The task is to find, among 8 crystals that contain oxygen, a crystal with a shear modulus of 87.59 GPa. The tolerance is 2.00 GPa. The calculations use SevenNet-l3i5 in SevenNet 0.13.0, one candidate at a time.

For each candidate, earlier calculations provide the formation energy. The table collects these values.

| candidate | structure | formation energy (eV/atom) |
|---|---|---|
| Sr2HfPbO6 | Fm-3m | -2.4975 |
| HfIn2SiO7 | Cm | -2.3836 |
| NaLiTaNbO6 | C2 | -2.5262 |
| MgSc3ZnAlO8 | R3m | -2.9855 |
| Ba2GaSbO6 | P4/mmm | -2.1258 |
| ZnRePb2O6 | Fm-3m | -1.3015 |
| SrCa3O4 | R-3m | -2.8816 |
| LuAl3O6 | R3 | -3.1175 |

Within crystals that contain oxygen, crystals with a higher formation energy mostly show a lower shear modulus. This comes from earlier results. It guides which candidate we try.

First, NaLiTaNbO6 is calculated. Its shear modulus is 21.37 GPa. This is below the target. A lower formation energy should help. LuAl3O6 has a formation energy of -3.1175 eV/atom, and its result is 101.24 GPa. A linear estimate suggests a formation energy of about -3.0164 eV/atom. No remaining candidate is closer to this than MgSc3ZnAlO8, at -2.9855 eV/atom. The calculation gives 71.71 GPa. The guiding rule and the results so far point to a formation energy between -3.1175 eV/atom and -2.9855 eV/atom. Among the untried candidates, none falls in this interval. The search therefore ends here. Of all the results, LuAl3O6's value of 101.24 GPa came closest.